Exercise: which of 13 crystals of space group Cm has a volume per atom of 30.26 Å³, within 0.70 Å³? The volume per atom is calculated one candidate at a time with PET-OMat-S in UPET.

Known values of the mean atomic mass for the candidates are as follows.

| candidate | mean atomic mass (u) |
|---|---|
| Al2Co4SiGe3 | 53.6 |
| Zn2Cd3Se2S3 | 72.2 |
| SiGe5Sn6 | 92.0 |
| Mg4Te2SeS | 57.9 |
| Sc3Al5N8 | 23.9 |
| Si3GeSn | 55.1 |
| Ge5Te4S | 90.6 |
| Al5Ru3Mo3 | 66.0 |
| Li4Al2Ga4GeSn | 46.0 |
| Al5In3Sb4As2P2 | 73.6 |
| NaGaHg2Se3S | 95.4 |
| GaIn2As3 | 87.4 |
| Hg4TeSeS2 | 134.1 |

Earlier results for crystals of space group Cm show that those with a higher mean atomic mass mostly have a larger volume per atom. This guides the choice of the next candidate.

For Al5In3Sb4As2P2, the first candidate, the calculation gives 28.00 Å³. The result falls short of the target. We therefore choose Ge5Te4S, whose mean atomic mass is higher (90.6 u), and obtain 27.05 Å³. This departs from the rule of thumb, since the result for Ge5Te4S moved away from the target. The mean atomic mass is not all that counts. The search continues. Since the value is too low, we turn to NaGaHg2Se3S, with a higher mean atomic mass of 95.4 u. The result is 28.26 Å³. This is too low, so a crystal with a higher mean atomic mass is tried next: Hg4TeSeS2, whose mean atomic mass is 134.1 u. It gives 30.34 Å³. The condition is satisfied, and the search is complete after four runs.